# Searching crystals that contain niobium for a target longitudinal speed of sound

This search asks which of 10 crystals that contain niobium has a longitudinal speed of sound of 5.7 km/s to within 0.1 km/s. Candidates are calculated one by one with SevenNet-l3i5, using SevenNet. Here are the mean nearest-neighbour distances of the candidates, from calculations done before.

| candidate | mean nearest-neighbour distance (Å) |
|---|---|
| Nb5Ga2W (P-4m2) | 2.64 |
| Sc2TaNbRu4 (P4/mmm) | 2.76 |
| Ta2NbSi9C12 (P31m) | 1.92 |
| Sr2NbSnO6 (P4/mmm) | 2.22 |
| Li2NbPO6 (R3) | 1.83 |
| ScNbO4 (P2_1) | 2.03 |
| Hf2Ta3NbN6 (P-6m2) | 2.22 |
| HfNbAlC (P3m1) | 2.40 |
| Sr3Hf2NbO9 (P4/mmm) | 2.23 |
| NbVMo (I4mm) | 2.69 |

Earlier work on crystals that contain niobium shows that their longitudinal speeds of sound mostly fall as their mean nearest-neighbour distances grow, so the mean nearest-neighbour distance of a candidate is a fair guide to its longitudinal speed of sound. We start with NbVMo, which gives 5.2 km/s. We need a higher value, so we choose Nb5Ga2W with its smaller mean nearest-neighbour distance of 2.64 Å. It gives 5.3 km/s. This is too low, so we go to a crystal with a smaller mean nearest-neighbour distance: HfNbAlC, whose mean nearest-neighbour distance is 2.40 Å. It gives 5.4 km/s. That falls short. A crystal with a smaller mean nearest-neighbour distance is next, namely Sr2NbSnO6 at 2.22 Å, giving 6.5 km/s. This is too high, so we go to a crystal with a larger mean nearest-neighbour distance: Sr3Hf2NbO9, whose mean nearest-neighbour distance is 2.23 Å. It gives 6.4 km/s. The search ends here without a match. Going by the results so far and the rule that guided the search, the crystal we want should have a mean nearest-neighbour distance between 2.23 Å and 2.40 Å, but none of the candidates we have not yet tried falls in that range. The closest result was that of HfNbAlC, at 5.4 km/s.